**Locating a prescribed effective electron mass among crystals that contain barium**

Task: among 11 crystals that contain barium, find one with an effective electron mass of 0.315 mₑ (tolerance 0.030 mₑ). Method: PBEsol, in VASP, one candidate per run.

For each candidate, the band gap is already available from earlier calculations:

```
candidate	structure	band gap (eV)
Ba2In2HgO6	R-3m	0.299
BaSrMn2F12	R-3m	2.232
BaClF	P4/nmm	5.225
Ba2SrAl3Si3H3	R3	0.562
BaCaZr2O6	Imm2	3.688
Ba2ZrHf2TiPb2O12	Fmmm	2.761
Ba2LiAlO4	P4/mmm	1.825
BaCaSn2O6	Imm2	1.690
BaBiAsO6	P312	1.698
K2BaMgP2O8	P-3m1	5.413
BaCdCl2F2	R-3m	3.123
```

Trend for crystals that contain barium from earlier results: larger band gap, mostly larger effective electron mass. The candidates are chosen accordingly.

The first candidate is BaClF. Its effective electron mass: 0.544 mₑ.

Too high. Next candidate, smaller in band gap: BaCaZr2O6 (3.688 eV), with 0.934 mₑ.

With BaCaZr2O6, the result moved away from the target. The rule of thumb fails here, so band gap is not the only factor. The search continues. Since the last result is too high, the next candidate has a smaller band gap: Ba2ZrHf2TiPb2O12, at 2.761 eV, giving 0.779 mₑ.

Above the target, so the choice moves to a smaller band gap. Ba2LiAlO4 (1.825 eV) gives 0.412 mₑ.

Linear estimate from the last two results: band gap about 1.578 eV. Closest remaining candidate: BaCaSn2O6, at 1.690 eV. Result: 0.330 mₑ.

This crystal is the one sought, and the search ends.